Matching a wanted band gap with one of the films that contain aluminium

Suppose we need a band gap of 0.691 eV, within 0.100 eV, and have 13 films that contain aluminium to choose from. Using PBEsol in Quantum ESPRESSO, we calculate the band gap of one candidate after another. From earlier calculations we already know the mean nearest-neighbour distance for each candidate:

| candidate | crystal structure | film | mean nearest-neighbour distance (Å) |
|---|---|---|---|
| AlAs(11-20) | wurtzite | 10.0 Å | 2.434 |
| Al3Ru2(001) | I4/mmm | 14.2 Å | 2.518 |
| AlInP2(110) | – | 8 Å, Al at the surface | 2.477 |
| Al2AsP(110) | Pmn2_1 | 13.6 Å | 2.363 |
| Al2O3(11-20) | R3m | 4.5 Å | 1.774 |
| Al4Cu3Pt2(110) | – | 12 Å, Pt at the surface | 2.438 |
| Ti2TaAl3(110) | Pmmm | 9.2 Å | 2.754 |
| Al4Cu5Ir(010) | C2/m | 8.0 Å | 2.439 |
| GaAlN2(110) | P4/mmm | 8.3 Å | 2.043 |
| TaAlRu2(110) | Heusler | 4.3 Å | 2.516 |
| Al7As5P2(110) | – | 14 Å, P at the surface | 2.409 |
| AlInO3(100) | C2/m | 6.3 Å | 1.855 |
| AlIn2P3(010) | Imm2 | 12.2 Å | 2.421 |

In earlier results for films that contain aluminium, the band gap mostly falls as the mean nearest-neighbour distance rises, so a larger mean nearest-neighbour distance points to a smaller band gap. This guides our choice.

1. We start with Ti2TaAl3(110). Its band gap comes out as 0.000 eV.
2. That is too low, so the next crystal should have a smaller mean nearest-neighbour distance: Al3Ru2(001), with 2.518 Å. It gives 0.000 eV.
3. Since the value is too low, the next candidate has a smaller mean nearest-neighbour distance: Al2AsP(110) with 2.363 Å, giving 1.506 eV.
4. A straight line through the last two results puts the target at a mean nearest-neighbour distance of about 2.447 Å. Of the crystals left, Al4Cu5Ir(010) (2.439 Å) comes nearest, and it gives 0.000 eV.
5. The last two results give a linear estimate of about 2.404 Å for the mean nearest-neighbour distance. Of the remaining crystals, Al7As5P2(110), at 2.409 Å, is nearest, and it gives 0.710 eV.

This crystal meets the target within the tolerance, and the search ends after five runs.